At what strain along [1-100] under uniaxial stress does the Fermi velocity of Ti (P6/mmm) reach 2.29 ×10⁵ m/s within 0.01 ×10⁵ m/s? Runs with PBEsol in Quantum ESPRESSO settle this. Calculations are available only at -1, -0.5, 0, +0.5 and +1 %, so the answer must be chosen from these settings.

At 0 %, the starting point, the result is 2.32 ×10⁵ m/s. The result lies above the target, but one run cannot tell which way the setting should move. A run at +1 % gives 2.25 ×10⁵ m/s.

A linear estimate from the last two results puts the target at about +0.43 %, so the run is made at +0.5 %, the closest setting available, and gives 2.29 ×10⁵ m/s. This agrees with the target of 2.29 ×10⁵ m/s within the tolerance, so the search ends after three runs.

All runs discussed so far are collected in the following table in chronological order.

```json
[
  {"strain (%)": 0, "mean Fermi velocity (×10⁵ m/s)": 2.32},
  {"strain (%)": 1, "mean Fermi velocity (×10⁵ m/s)": 2.25},
  {"strain (%)": 0.5, "mean Fermi velocity (×10⁵ m/s)": 2.29}
]
```